The aim is to identify, among 11 crystals that contain arsenic, a crystal whose shear modulus is 26 GPa within 1 GPa. Calculations with GFN1-xTB in tblite are performed on one candidate at a time.

For each candidate the volume per atom is known from prior calculations, as set out below.

<table>
<tr><th>candidate</th><th>structure</th><th>volume per atom (Å³)</th></tr>
<tr><td>Al2Ga2InAs2P3</td><td>Cm</td><td>22.711</td></tr>
<tr><td>In3AsP2</td><td>C222_1</td><td>27.026</td></tr>
<tr><td>Al2Ga2SbAs2P</td><td>Cm</td><td>23.462</td></tr>
<tr><td>B3AsN2</td><td>C2/m</td><td>9.546</td></tr>
<tr><td>Al3AsP2</td><td>Pmm2</td><td>21.434</td></tr>
<tr><td>GaInAsP</td><td>P-4m2</td><td>24.530</td></tr>
<tr><td>In6AsP5</td><td>P-4m2</td><td>26.841</td></tr>
<tr><td>Al2GaAs3</td><td>Cmc2_1</td><td>22.409</td></tr>
<tr><td>AlGa5As6</td><td>R3</td><td>23.618</td></tr>
<tr><td>In6SbAs2P3</td><td>P31m</td><td>28.103</td></tr>
<tr><td>GaAlAs2</td><td>Cm</td><td>22.802</td></tr>
</table>

The choice of candidates rests on earlier findings for crystals that contain arsenic, according to which their volumes per atom and shear moduli mostly vary in opposite directions. The first calculation concerns In6SbAs2P3 and yields a shear modulus of 18 GPa. This result is too low, so a crystal with a smaller volume per atom is taken next: GaInAsP, whose volume per atom is 24.530 Å³. It gives 26 GPa. This crystal thus satisfies the condition of the search, which ends here.